### Tuning the density of AlGaCO (P3m1) by pressure

At which pressure does the density of AlGaCO (P3m1) come to 4.86 g/cm³, within 0.03 g/cm³? We answer this with calculations using PBEsol in Quantum ESPRESSO. We restrict the calculations to the settings 0, 5, 10, 15 and 20 GPa, since the setup admits no others.

We begin with a run at 0 GPa. It gives 4.33 g/cm³. So far the value is too low. We know that pressure raises the density. The next run therefore uses 5 GPa and returns 4.47 g/cm³. From a linear estimate through the last two points, the target lies at about 18.9 GPa. At the nearest setting, 20 GPa, we find 4.84 g/cm³. This lies within the tolerance, and the search ends after three runs.